### Finding the share of Pb replaced by Sr that gives PbF2 (fluorite) its wanted heat capacity at 300 K

For PbF2 (fluorite), we search for the share of Pb replaced by Sr that yields a heat capacity at 300 K of 24.42 J/(K·mol of atoms) within 0.09 J/(K·mol of atoms), running PBEsol calculations in VASP. Runs are available at 0, 25, 50, 75 and 100 % and at no other settings.

The first run, at 0 %, gives 25.00 J/(K·mol of atoms). With the first run at the edge of the range and its value too high, every remaining candidate lies on one side. The search turns to 50 % and obtains 23.99 J/(K·mol of atoms). Drawing a straight line through the two latest results puts the target near 29 %. At 25 %, the closest setting on offer, the result is 24.46 J/(K·mol of atoms). With this result inside the tolerance, the search concludes.